Selection of a crystal with a required minimum direct gap from crystals that contain niobium

From a set of 12 crystals that contain niobium, a crystal with a minimum direct gap of 1.278 eV (tolerance 0.100 eV) is sought. The calculations are carried out with revPBE in SIESTA 5.4.2, for one candidate at a time. The following table lists the candidates together with their mean atomic mass, which is already known.

```
candidate  structure  mean atomic mass (u)
KNbO3            R3m                    36
ScNbO4         P-4m2                    34
Nb3N5           Cmcm                    44
Ta3NbO10          Pm                    57
Li2NbVO6          R3                    25
NaNbS2      P6_3/mmc                    45
Li2NbBiO6         R3                    41
LiNbO3           R-3                    30
Li2TaNbO6         R3                    38
YNbO4           P2/c                    41
Nb2O5           C2/m                    38
TaNbO5          I4mm                    51
```

Previous results for crystals that contain niobium suggest that the minimum direct gap is mostly smaller when the mean atomic mass is higher, and the candidates are chosen accordingly.

1. Calculated first, Li2TaNbO6 gives a minimum direct gap of 3.433 eV.
2. Too high, so TaNbO5 is tried next, with a higher mean atomic mass of 51 u. Its result is 1.221 eV.

The result is within the tolerance, and the search ends with this crystal.